Basal-plane phonon-limited hole mobility at 300 K among crystals of space group P-3m1

Search across 12 crystals of space group P-3m1. Target basal-plane phonon-limited hole mobility at 300 K: 38 cm²/(V s) ± 5 cm²/(V s). Each candidate is run with r2SCAN in VASP 6.6.1. Mobilities combine HSE06 bands (VASP) with GGA electron–phonon couplings (Quantum ESPRESSO).

For each candidate, effective hole mass is already known from earlier calculations:

```
candidate  hole mass (mₑ)
Ca3SeS2              0.54
Ti2CN4               1.44
SrCa2P2              0.78
CaAl2C2              0.47
SrZn2N2              0.28
SrMg2Sb2             0.26
SrAl2C2              0.46
Sr2CaTe3             0.37
SrCa2Te3             0.36
SrAg2Se2             0.30
BaMg2Sb2             0.27
SrCa2Sb2             0.50
```

Earlier results for crystals of space group P-3m1 show that a larger effective hole mass mostly comes with a lower basal-plane phonon-limited hole mobility at 300 K. This guides the choice of candidate.

1. The first crystal calculated is BaMg2Sb2, with a basal-plane phonon-limited hole mobility at 300 K of 167 cm²/(V s).
2. This is too high, so a crystal with a larger effective hole mass comes next: Ti2CN4, whose effective hole mass is 1.44 mₑ. It gives 26 cm²/(V s).
3. Result too low. Next candidate SrCa2P2, effective hole mass 0.78 mₑ, smaller than before. Result 7 cm²/(V s).
4. SrCa2P2 moves away from the target despite its effective hole mass. The rule of thumb is only rough. Result too low. Next candidate Ca3SeS2, effective hole mass 0.54 mₑ, smaller than before. Result 36 cm²/(V s).

Ca3SeS2 gives 36 cm²/(V s). Target met after four runs.